Cr3Si (Pm-3n): finding the biaxial strain in the (110) plane that gives the wanted mean nearest-neighbour distance

At what biaxial strain in the (110) plane does the mean nearest-neighbour distance of Cr3Si (Pm-3n) come to 2.307 Å within 0.002 Å? I determined this with r2SCAN calculations in VASP 6.6.1. The available runs cover -2, -1, 0, +1 and +2 % and nothing in between.

The run at 0 % comes out at 2.302 Å.

At this point the value was too low, and it is known that stretching a crystal usually moves its atoms apart. Following that, I tried +1 %, which gave 2.307 Å. This result meets the target within the tolerance, and two runs were enough.